## CaCu5 (P6/mmm) and its mean nearest-neighbour distance: a scan of biaxial strain in the (11-20) plane

The mean nearest-neighbour distance of CaCu5 (P6/mmm) is calculated at several values of biaxial strain in the (11-20) plane with PBEsol in Quantum ESPRESSO 7.5, until it reaches 2.537 Å to within 0.001 Å. The settings open to calculation are limited to -0.5, 0, +0.5 and +1 %.

At 0 %, the first calculation gives 2.532 Å.
At this stage the result is too low. It is known that stretching a crystal usually moves its atoms apart, so the search moved to +1 %, which gave 2.541 Å.
A linear estimate from the last two runs puts the target at roughly +0.56 %. The closest setting available is +0.5 %, and it gives 2.537 Å.
The result is within the tolerance, and no further runs are needed.

The table below gives every run, in chronological order.

```
strain (%),mean nearest-neighbour distance (Å)
0,2.532
1,2.541
0.5,2.537
```